Among 13 crystals of two elements, one with a minimum direct gap of 3.38 eV is sought, within 0.20 eV. The candidates are calculated one by one with LAK in VASP. The input structures had been relaxed with PBEsol. For every candidate, the mean atomic mass is already available. The list follows.

```
candidate           mean atomic mass (u)
MgO (P6_3/mmc)                        20
Ta2S5 (Pmmn)                          75
In5Cl9 (R-3c)                         64
SnO2 (P3_221)                         50
AlP (wurtzite)                        29
SiGe2 (P3m1)                          58
AlSb (zinc blende)                    74
ZnTe (P6_3mc)                         96
Ge5Sn (P2_1)                          80
SiO2 (P3_121)                         20
InF3 (R-3c)                           43
MgF2 (rutile)                         21
SnO2 (C222_1)                         50
```

Candidates are chosen with one trend in mind. In earlier results for crystals of two elements, those with a higher mean atomic mass mostly show a smaller minimum direct gap.

For MgF2, the first candidate, the minimum direct gap is 7.87 eV. This is too high. So a crystal with a higher mean atomic mass is next: AlSb, with 74 u. It gives 2.32 eV. The linear estimate for the mean atomic mass is about 64 u. Of the remaining crystals, In5Cl9 is closest, at 64 u. The value is 3.30 eV. The search is complete after three runs. This crystal meets the target.